The question is which of 10 films with (010) faces that contain tin reaches a density of states near the Fermi level of 0.75 states/eV per atom, with a tolerance of 0.02 states/eV per atom. PBE calculations in GPAW 26.7.0 test one candidate at a time. The table lists the mean nearest-neighbour distance for each candidate, taken from earlier calculations.

```
candidate,crystal structure,film,mean nearest-neighbour distance (Å)
Cu2AgSn(010),P2_1/m,9.0 Å,2.675
Ca2GeSn(010),Amm2,9.4 Å,2.922
AuPtSn8(010),C222,11.8 Å,2.811
Zn2Ga9Sn(010),–,"8 Å, Zn at the surface",2.615
Ga3Sn(010),Cm,10.5 Å,2.596
CuAg2Sn(010),P2_1/m,4.6 Å,2.750
Ba2Sc2Si2GeSn(010),–,"8 Å, Sn at the surface",2.773
ZrSn2(010),Fddd,4.8 Å,2.981
CuPtSn2(010),Pnnm,14.3 Å,2.667
Ga9SnPb2(010),–,"8 Å, Pb at the surface",2.611
```

The choice rests on earlier results for films with (010) faces that contain tin, in which a larger mean nearest-neighbour distance mostly comes with a higher density of states near the Fermi level.

Cu2AgSn(010) comes first. Its density of states near the Fermi level is 0.29 states/eV per atom. Too low, so the search moves to a larger mean nearest-neighbour distance. ZrSn2(010), at 2.981 Å, gives 0.76 states/eV per atom. Its result matches the target of 0.75 states/eV per atom within the tolerance, and the search stops after two runs.